Which of 15 films that contain beryllium gives an electron affinity of 2.58 eV? We accept results within 0.07 eV. Calculations use r2SCAN in VASP, one candidate at a time.

We already have mean nearest-neighbour distances for all candidates from earlier calculations. They are listed below.

```
candidate         crystal structure    film  mean nearest-neighbour distance (Å)
BeF2(0001)                   P3_121   7.0 Å                               1.4877
BeSiAs2(110)                  I-42d  15.1 Å                               2.2670
MgBeHgS3(11-20)                P3m1   3.9 Å                               2.2020
ZnBeCdSe3(11-20)               P3m1   7.9 Å                               2.3392
Zn2BeTeS2(010)                 Imm2   7.8 Å                               2.2675
BeCd4Te3Se2(010)                 Cm   8.7 Å                               2.5335
Zn2BeSeS2(010)                 Imm2  16.7 Å                               2.1951
MgBe2As2(11-20)               P-3m1   3.8 Å                               2.2908
MgBeSe2(11-20)                 P3m1   9.7 Å                               2.2865
BeSe(110)               zinc blende   9.1 Å                               2.1907
BeS(10-10)                 wurtzite  14.8 Å                               2.0665
Zn2BeS3(11-20)                 P3m1   7.3 Å                               2.1657
ZnBeHgTe3(010)                   Cm   6.4 Å                               2.5147
BeO(001)                   P4_2/mnm  13.4 Å                               1.5886
CaBe2As2(11-20)               P-3m1   3.9 Å                               2.3445
```

In earlier results for films that contain beryllium, candidates whose mean nearest-neighbour distance is larger mostly have an electron affinity that is larger. We rely on this when choosing.

We start with MgBe2As2(11-20). The result is 3.31 eV. The result is above the target. The next candidate should have a smaller mean nearest-neighbour distance. We take BeS(10-10), whose mean nearest-neighbour distance is 2.0665 Å, and get 2.61 eV. This crystal meets the target of 2.58 eV within the tolerance. We stop here, after two runs.